Task: find which of 13 yttrium-doped crystals that contain oxygen has a change in volume per atom of -4.072 %, within 0.200 %. The change in volume per atom is calculated for one candidate at a time with PBEsol in Quantum ESPRESSO 7.5.

Earlier calculations give the distance to the site's neighbours of each candidate:

| candidate | crystal structure | defect | mean distance to neighbours (Å) |
|---|---|---|---|
| ZrO2 | P2_1/c | Y-doped, cell of 24 atoms | 2.27 |
| HfSnO4 | Cmmm | Y-doped, −0.8% biaxial strain in the (010) plane, cell of 24 atoms | 2.19 |
| MgZnCd2O4 | Pm | Y-doped, cell of 32 atoms | 2.14 |
| ZnO | zinc blende | Y-doped, cell of 32 atoms | 2.13 |
| Ba2CuHgO4 | P4/mmm | Y-doped, cell of 32 atoms | 2.45 |
| MgZn2O3 | P3m1 | Y-doped, cell of 36 atoms | 2.15 |
| SrCrO4 | P2_1/c | Y-doped, cell of 24 atoms | 2.48 |
| Sr2ZrHfO6 | I4/m | Y-doped, cell of 30 atoms | 2.60 |
| SnO2 | P4_2/mnm | Y-doped, cell of 24 atoms | 2.20 |
| HfO2 | P2_1/c | Y-doped, cell of 24 atoms | 2.26 |
| KLaO2 | R-3m | Y-doped, cell of 28 atoms | 2.32 |
| Zr3HfO8 | Amm2 | Y-doped, cell of 24 atoms | 2.28 |
| ZrHf3O8 | Pmm2 | Y-doped, cell of 24 atoms | 2.24 |

Among yttrium-doped crystals that contain oxygen, earlier results show that a larger distance to the site's neighbours mostly goes with a smaller change in volume per atom. This guides the choice of candidates.

Run 1: Y-doped MgZnCd2O4, giving 2.829 %.

To lower the result, Y-doped Ba2CuHgO4 is tried, with a larger distance to the site's neighbours of 2.45 Å. It gives -2.836 %.

From a straight line through the last two runs, the target lies near a distance to the site's neighbours of 2.52 Å. Y-doped SrCrO4 (2.48 Å) is nearest among the rest and gives -4.077 %.

This is the crystal being looked for. The search ends after three runs.